Target: a bulk modulus of 74.92 GPa, within 1.00 GPa, among 12 crystals of space group Cm that contain sulfur. Each candidate is calculated separately with PBE in VASP 6.6.1.

From earlier calculations, the formation energy of each candidate is already known:

| candidate | formation energy (eV/atom) |
|---|---|
| ZnBe3TeSe2S | −0.656 |
| La4S5O | −2.379 |
| Zn3CdSeS3 | −0.726 |
| Rb2K2Se3S3 | −0.787 |
| Zn3Be3Se2S4 | −0.832 |
| SnPb2SeS2 | −0.502 |
| Zn3CdTe2SeS | −0.544 |
| Cd3TeSeS | −0.555 |
| Zn6Se5S | −0.717 |
| GeSnS2 | −0.299 |
| ZnCdHgS3 | −0.508 |
| Zn4TeS3 | −0.660 |

Among crystals of space group Cm that contain sulfur, a higher formation energy has mostly gone with a lower bulk modulus in earlier results, so the search uses that as a guide.

Starting with ZnBe3TeSe2S, the calculated bulk modulus is 67.61 GPa. That's too low, so next is a crystal with a lower formation energy: Zn3Be3Se2S4, at −0.832 eV/atom. It gives 74.26 GPa. That is the one. Finished after two runs.